Adjusting pressure to reach a specified density in HgSe (zinc blende)

Which pressure gives HgSe (zinc blende) a density of 8.078 g/cm³, to within 0.010 g/cm³? This is determined by calculations with PBEsol in VASP. The available settings are 0, 0.5, 1 and 2 GPa, and runs at any other setting are not possible.

Run 1, at 0 GPa: 7.998 g/cm³.

The search moves to 1 GPa, because the value is too low and pressure raises the density. At 1 GPa the result is 8.148 g/cm³.

A linear estimate from the last two runs puts the target near 0.53 GPa. The next run is at 0.5 GPa, the closest setting available, and gives 8.075 g/cm³.

This matches the target within tolerance. Three runs in total.